Using r2SCAN in VASP, we look for the strain along [010] under uniaxial stress at which the transverse strain of Ni3PdRu4Si4 (Pm) equals -0.323 % to within 0.040 %. Keep in mind that calculations are available only at -1, -0.5, +0.5 and +1 %, so the answer has to be one of these settings.

We start at +0.5 % and obtain -0.171 %. So far the result is too high. Recall that a crystal that is stretched in one direction usually shrinks across it. Following that, we try +1 % next and obtain -0.349 %. The result lies within the tolerance, and we are done.